Task: find the pressure at which the band gap of MgS (rock salt) reached 3.01 eV, within 0.01 eV. Calculations were run with PBE+D3(BJ) in the unnamed code. We could run the calculations at -2, -1, 0, 0.3, 0.7, 1.5, 3, 5, 7.5 and 10 GPa, and at no other settings.

Started at 0 GPa. Result: 2.85 eV. Since the value was too low and one run gave no direction, the next run was placed at 0.3 GPa. Result: 2.86 eV. The last two results, joined by a straight line, put the target near 4.80 GPa. The next run was at 5 GPa, the closest available, and gave 2.96 eV. From a straight line through the last two points, the target lay at about 7.35 GPa. At 7.5 GPa, the nearest available setting, the result was 3.01 eV. The search ended here, since the result was inside the tolerance. Total: four runs.

The runs were as follows, in the order they were done.

| pressure (GPa) | band gap (eV) |
|---|---|
| 0 | 2.85 |
| 0.3 | 2.86 |
| 5 | 2.96 |
| 7.5 | 3.01 |